Which of 13 crystals that contain zirconium has a maximum zone-centre phonon frequency without LO shift of 591 cm⁻¹, to within 10 cm⁻¹? To answer this, the maximum zone-centre phonon frequency without LO shift is calculated candidate by candidate with MACE-MPA-0, using MACE 0.3.16. Values of the volume per atom from earlier calculations are available for all candidates and are listed below.

| candidate | structure | volume per atom (Å³) |
|---|---|---|
| ZrTiSn2O6 | R3m | 14.36 |
| Zr5Hf3N8 | P3m1 | 12.04 |
| ZrSi2GeO8 | I-4m2 | 10.47 |
| ZrNb2CN2 | P-3m1 | 11.59 |
| ZrHf2NbO8 | P-42m | 11.25 |
| Ba3Zr3In2C2 | P-4m2 | 26.76 |
| ZrNbPb2O6 | P4/mmm | 14.38 |
| Zr2TiNbO8 | P-4m2 | 11.18 |
| LaZrAlPbO6 | F-43m | 12.82 |
| Sc2ZrS2N2 | P-6m2 | 16.98 |
| Zr2TiNbSi4 | Pm | 16.43 |
| Zr2SnPbO6 | P4/mmm | 14.78 |
| SrZrTi2O6 | P4/mmm | 11.82 |

Since earlier results for crystals that contain zirconium show a lower maximum zone-centre phonon frequency without LO shift mostly accompanying a larger volume per atom, this relation serves as a guide in the search.

The search starts with ZrHf2NbO8, whose maximum zone-centre phonon frequency without LO shift is calculated to be 682 cm⁻¹.

Since the result lies above the target, we turn to a crystal with a larger volume per atom, namely ZrTiSn2O6 at 14.36 Å³. It gives 729 cm⁻¹.

The calculation for ZrTiSn2O6 does not follow the rule of thumb and leaves the value further from the target. The volume per atom is therefore not the sole factor, and the search continues. Since the result lies above the target, we turn to a crystal with a larger volume per atom, namely Sc2ZrS2N2 at 16.98 Å³. It gives 586 cm⁻¹.

Since the value falls inside the tolerance, the search ends here with this crystal as the one sought.